The task is to find the biaxial strain in the (0001) plane that puts the elastic constant C33 of InAlN2 (R-3m) at 493.5 GPa, with a tolerance of 3.0 GPa. We calculate with PBEsol, using Quantum ESPRESSO 7.5. The available settings are -1, 0, +1 and +2 %. There are no runs at any other setting.

Starting point: +2 %, which gives 424.9 GPa. Too low at an extreme setting means the search can only move one way. The next run uses 0 % and returns 468.6 GPa. A linear estimate from the last two runs gives about -1.1 %. The closest available setting is -1 %, and it gives 492.4 GPa. That meets the target of 493.5 GPa within the tolerance, which ends the search.